Finding the biaxial strain in the (10-10) plane that gives GaSb (wurtzite) the wanted density

At which biaxial strain in the (10-10) plane does the density of GaSb (wurtzite) come to 5.506 g/cm³, within 0.020 g/cm³? We answer this with calculations using PBEsol in SIESTA. Calculations were possible only at -3, -2, -1 and 0 %.

The first run, at −1 %, gives 5.545 g/cm³. The value so far is too high. Since stretching a crystal usually lowers its density, the next setting should lie on the side that corrects this, so we try 0 %, which gives 5.465 g/cm³. The search ends without a match. The target of 5.506 g/cm³ falls between the results for the neighbouring settings −1 % and 0 %, but both miss it by more than the tolerance. Of the two, −1 % comes closest with 5.545 g/cm³, and a straight line between them meets the target at about −0.5 %.